Protocol: the biaxial strain in the (100) plane needed for a target density of Al2NiPt (Pmn2_1)

The question is at which biaxial strain in the (100) plane the density of Al2NiPt (Pmn2_1) reaches 9.280 g/cm³, within 0.010 g/cm³. I answer it with SevenNet-0 calculations in SevenNet. The set of settings I can compute is fixed to -3, -2, -1 and 0 %, and no other setting can be checked.

The first run, at 0 %, gives 9.128 g/cm³. The last run left the value too low. Given that stretching a crystal usually lowers its density, the next setting should be -2 %. With it I get 9.283 g/cm³. This is close enough to 9.280 g/cm³, so no further run is needed.